Among 10 crystals that contain selenium, one with a maximum zone-centre phonon frequency without LO shift of 202.17 cm⁻¹ is sought, within 8.00 cm⁻¹. The candidates are calculated one by one with Stillinger-Weber in LAMMPS. The mean atomic masses of all candidates are known in advance. They are shown below.

```
candidate,mean atomic mass (u)
Cd4Hg2Te3Se3 (P3m1),122.54
Zn2Hg2Te2SeS (Pmm2),112.27
Cd5HgTe4Se2 (P3m1),119.25
ZnCd2HgSe4 (P3m1),100.83
Zn5Te2SeS2 (R3m),72.52
Hg4Te3Se (P-4m2),158.02
Zn4Cd4Te7Se (P3m1),105.21
Hg6TeSe3S2 (P3m1),136.01
CdHg3Se2S2 (P3m1),117.03
Zn2HgSeS2 (Imm2),79.07
```

Among crystals that contain selenium, a higher mean atomic mass usually goes with a lower maximum zone-centre phonon frequency without LO shift. The search uses this to pick the next candidate. The search starts with Cd5HgTe4Se2. The result is 236.60 cm⁻¹. This is too high. So a crystal with a higher mean atomic mass is next: Cd4Hg2Te3Se3, with 122.54 u. It gives 244.70 cm⁻¹. The result for Cd4Hg2Te3Se3 moved away from the target, against the rule of thumb. So the mean atomic mass is not all that counts. The search goes on. Since the value exceeds the target, the next candidate should have a higher mean atomic mass. The choice falls on Hg6TeSe3S2 (136.01 u), which gives 333.70 cm⁻¹. This goes against the rule of thumb. Hg6TeSe3S2 moved the result away from the target. Factors other than the mean atomic mass play a part. Since the result is above the target, we pick Hg4Te3Se, with a higher mean atomic mass of 158.02 u. Result: 201.51 cm⁻¹. This crystal is the one that was searched for.